## Screening crystals of space group P-6m2 for a given Debye temperature

The aim is to find, among 12 crystals of space group P-6m2, one whose Debye temperature equals 208 K within 20 K. Candidates are calculated one at a time with PET-MAD-S 1.6, using UPET. For each candidate, the mean nearest-neighbour distance from earlier calculations is given below.

```
candidate   mean nearest-neighbour distance (Å)
TaNbB2                                    2.225
W2MoN3                                    2.167
HfNbN2                                    2.227
LaPtSb                                    2.885
BaAlPb                                    3.095
Hf2WMoN4                                  2.182
ZnCdPF                                    2.365
Li2Be2SbAs                                2.499
BaAlGa                                    2.937
Zr3HfN4                                   2.274
TaRuGe                                    2.592
Ta4NbN5                                   2.216
```

Among crystals of space group P-6m2, a larger mean nearest-neighbour distance mostly goes with a lower Debye temperature, according to earlier results. The search uses this trend. As the first candidate, ZnCdPF has a Debye temperature of 301 K. Being above the target, the result calls for a larger mean nearest-neighbour distance. The next candidate, TaRuGe at 2.592 Å, gives 267 K. From the last two results, a linear estimate suggests a mean nearest-neighbour distance of about 2.986 Å. Among the remaining crystals, BaAlGa (2.937 Å) is closest, and its value is 258 K. Since the result exceeds the target, the next candidate has a larger mean nearest-neighbour distance. This is BaAlPb (3.095 Å), which gives 204 K. It is the crystal that was looked for, and the search ends here.